The question here is which pressure brings the c-axis lattice thermal conductivity at 300 K of BN (wurtzite) to 764 W/(m K) within 5 W/(m K), and we address it with PBEsol in Quantum ESPRESSO. Because the runs could be performed only at 0, 3, 6 and 9 GPa, the search for the wanted value is restricted to these settings.

The search opens with a run at 0 GPa, which gives 664 W/(m K). With the first run at a limit of the range and its value too low, the search could move in one direction only. It turned next to 3 GPa, and the result was 696 W/(m K). A linear estimate from the last two runs points to about 9.4 GPa, so we run at 9 GPa, the closest available setting, and obtain 763 W/(m K). This lies within the tolerance, so the search ends here.

Taken together, the runs form the sequence shown in the table below, from first to last.

```
pressure (GPa)  c-axis lattice thermal conductivity at 300 K (W/(m K))
0                                                                  664
3                                                                  696
9                                                                  763
```